Dependence of the minimum direct gap of LiF (rock salt) on the thickness of a film with (110) faces

For LiF (rock salt), the thickness of a film with (110) faces is varied until the calculated minimum direct gap equals 6.900 eV within 0.020 eV. All runs use r2SCAN in the unnamed plane-wave code. Calculations are available only at the settings 4.3, 7.2, 10.1 and 12.9 Å.

The first run, at 4.3 Å, gives 6.549 eV. The result of the first run, made at an end of the range, is too low. Only settings on one side are left, and 7.2 Å comes next, giving 6.894 eV. This meets the target of 6.900 eV within the tolerance, and the search concludes after two runs.